# A target electron affinity among films with (11-20) faces

Calculations with PBEsol in GPAW are made one candidate at a time, to find which of 9 films with (11-20) faces has an electron affinity of 3.4 eV, within 0.1 eV. The structures themselves come from an earlier relaxation with PBE. As a starting point, here is the band gap of each candidate from earlier calculations.

| candidate | crystal structure | film | band gap (eV) |
|---|---|---|---|
| Cd2Hg2SeS3(11-20) | P3m1 | 10.7 Å | 1.204 |
| GaAlP2(11-20) | R3m | 3.9 Å | 2.044 |
| GaAlSb2(11-20) | P3m1 | 4.4 Å | 1.432 |
| ZnCdTe2(11-20) | R3m | 6.8 Å | 1.598 |
| Ga2AsP(11-20) | P3m1 | 5.9 Å | 0.934 |
| CaBe2CS(11-20) | P3m1 | 6.9 Å | 1.973 |
| Zn4TeSe2S(11-20) | P3m1 | 4.1 Å | 2.971 |
| Zn3TeSeS(11-20) | P3m1 | 4.1 Å | 2.741 |
| GaInBiAs(11-20) | R3m | 6.7 Å | 0.237 |

A useful pattern holds for films with (11-20) faces in earlier results: a larger band gap mostly comes with a smaller electron affinity.

1. First up is GaAlSb2(11-20), with a result of 3.8 eV.
2. Since the value is above the target, CaBe2CS(11-20) follows, its band gap of 1.973 eV being larger. It returns 1.6 eV.
3. A linear estimate aims at a band gap of about 1.530 eV, and ZnCdTe2(11-20), at 1.598 eV, is the nearest candidate remaining. It gives 3.7 eV.

In the end, no crystal turned up. Between 1.598 eV and 1.973 eV is where the band gap of the sought crystal ought to fall, according to both the rule behind the search and the values obtained so far, but every candidate not yet tried lies outside that band. The best near miss was ZnCdTe2(11-20), at 3.7 eV.